# Tuning the volume per atom of BaGa2H2 (P-3m1) by strain along [0001] under uniaxial stress

Target: a volume per atom of 17.045 Å³ for BaGa2H2 (P-3m1), within 0.040 Å³. Setting: strain along [0001] under uniaxial stress. Method: vdW-DF-cx in SIESTA. Calculations are available only at -3, -1.5, 0, +1.5 and +3 %.

The search begins at 0 %, with a result of 17.113 Å³.
The current result is too high. It is known that stretching a crystal usually gives it more volume. The search therefore moves to -3 %, which gives 16.738 Å³.
Runs at -3 % and 0 % bracket the target. We try -1.5 %, between them, and obtain 16.918 Å³.
Results for -1.5 % and 0 % enclose the target of 17.045 Å³. These settings are neighbours, and both miss the tolerance. The best result is 17.113 Å³, for 0 %. Interpolating linearly gives an estimate of about -0.5 %.